**Matching a set Fermi velocity for WMo (Cmmm) by varying the biaxial strain in the (010) plane**

This entry records a search for the biaxial strain in the (010) plane that brings the Fermi velocity of WMo (Cmmm) to 7.623 ×10⁵ m/s, with a tolerance of 0.020 ×10⁵ m/s. Each run uses PBE in Elk 10.4.9. The geometries come from an earlier relaxation with LDA. The settings open to calculation are limited to 0, +1.5, +3 and +4.5 %.

The initial calculation, at 0 %, returns 8.082 ×10⁵ m/s. With the first result too high at an end of the range, only one side of the settings was left to try. Setting +1.5 % came next and yielded 8.038 ×10⁵ m/s. Continuing in the same direction, the next run at +3 % gives 7.854 ×10⁵ m/s. A linear estimate from the last two runs puts the target at roughly +4.9 %. The closest setting available is +4.5 %, and it gives 7.612 ×10⁵ m/s. That is close enough to the target of 7.623 ×10⁵ m/s, and the search stops after four runs.